Among 12 crystals of two elements, which has an elastic constant C44 of 15 GPa? We accept a deviation of 2 GPa. The elastic constant C44 comes from TPSS calculations in VASP 6.6.1, one candidate at a time.

The table below shows the volume per atom of each candidate, as found in earlier calculations.

```
candidate	structure	volume per atom (Å³)
AlSb	wurtzite	29.9
SnSe	rock salt	27.5
BaCl2	fluorite	33.1
InAs	zinc blende	29.3
AlAs	wurtzite	23.2
MgAg3	Cu3Au type	17.5
WS3	ReO3 type	25.6
NaCl	rock salt	22.9
BaI2	fluorite	48.2
WO3	ReO3 type	14.1
AlN	zinc blende	10.6
NaBr	rock salt	27.1
```

In crystals of two elements, a larger volume per atom tends to come with a lower elastic constant C44. Earlier results show this, and it steers the next pick.

1. We start with MgAg3, which gives 53 GPa.
2. That is too high. So we take a crystal with a larger volume per atom: WS3, at 25.6 Å³. It gives 23 GPa.
3. The last two results, joined by a straight line, point to a volume per atom of about 27.8 Å³. Nearest among the remaining crystals is SnSe, with 27.5 Å³. Its result is 16 GPa.

That matches the target of 15 GPa. The search ends here.